The aim is to determine at which strain along [001] under uniaxial stress the volume per atom of Nb3MoS8 (Pmm2) reaches 18.898 Å³, within 0.020 Å³. This is addressed with calculations at the rev-vdW-DF2 level in VASP. Calculations are available only at -1, 0, +1 and +2 %.

Initially, a run is made at 0 %. It returns 18.990 Å³. Because stretching a crystal usually gives it more volume, a value that is too high points to −1 % as the next setting. This run gives 18.889 Å³.

This satisfies the tolerance. The search therefore ends, having required two runs in total. Interpolated between the calculated points, exactly 18.898 Å³ would be attained at about −0.91 %.